We search for the strain along [11-20] under uniaxial stress that brings the transverse strain of K2SnAs2S6 (P-3) to 0.44 % within 0.05 %, using PBEsol in VASP 6.6.1. The available runs cover -1.5, -0.75, +0.75 and +1.5 % and no settings in between.

The first run, at +0.75 %, gives -0.22 %. The current result is too low, and a crystal that is stretched in one direction usually shrinks across it. The search therefore tries -0.75 % next and obtains 0.24 %. A linear estimate from the last two results points to roughly -1.40 %, so the next run goes to -1.5 %, the closest available setting, and returns 0.47 %. This lies within the tolerance around the target of 0.44 %, so the search stops after three runs.

The table below gives the full sequence of runs, in the order in which we made them.

| strain (%) | transverse strain (%) |
|---|---|
| 0.75 | -0.22 |
| -0.75 | 0.24 |
| -1.5 | 0.47 |